To find the biaxial strain in the (110) plane that brings the minimum direct gap of BaO2 (I4/mmm) to 2.371 eV (within 0.006 eV), I ran a series of vdW-DF-cx calculations in SIESTA. Keep in mind that I can only compute at -2, -1, 0, +1 and +2 %.

My first run was at 0 %, which gives 2.324 eV. That falls short of the target. With only one run the direction is unknown, so I checked -2 %, which gives 2.250 eV.

A straight line through the last two runs reaches the target at about +1.3 %. The nearest setting I can use is +1 %, which gives 2.346 eV. The straight line through the last two results hits the target around +1.8 %. The closest setting is +2 %, and that gives 2.369 eV. This is close enough to 2.371 eV, so no further runs were needed.